For S (P3_121), the band gap depends on the biaxial strain in the (11-20) plane. We look for the setting that gives 2.11 eV, within 0.01 eV, using r2SCAN+D4 in the unnamed plane-wave code. Runs can only be made at 0, +0.8, +1.6 and +2.4 %.

A first calculation at 0 % gives 2.20 eV. The first setting tried was the outermost one available. The value it produced was too high. Only one direction is left open. The next run uses +1.6 % and returns 2.01 eV. Following the straight line through the last two runs leads to about +0.76 %. So the next run is at +0.8 %, which yields 2.11 eV. That is close enough to 2.11 eV, and we can stop here.